The aim is to find the biaxial strain in the (100) plane at which the band gap of ZnH2SO5 (P-1) comes to 4.66 eV, within 0.01 eV, using PBEsol calculations in VASP 6.6.1. Calculations can be carried out only at the following settings: -3.6, -2.4, -1.2 and 0 %.

The first run, at 0 %, gives 4.43 eV. Because the opening run used the extreme setting and fell short of the target, the remaining options all lie on one side of it. Next in line is −1.2 %, with a result of 4.52 eV.

From a linear estimate through the last two runs, the target lies near −3.1 %. The run at −3.6 %, the closest available, gives 4.66 eV. Here the result falls within the tolerance, which concludes the search.

Listed in the following table are all runs, in the order they were made.

```
strain (%)  band gap (eV)
0                    4.43
−1.2                 4.52
−3.6                 4.66
```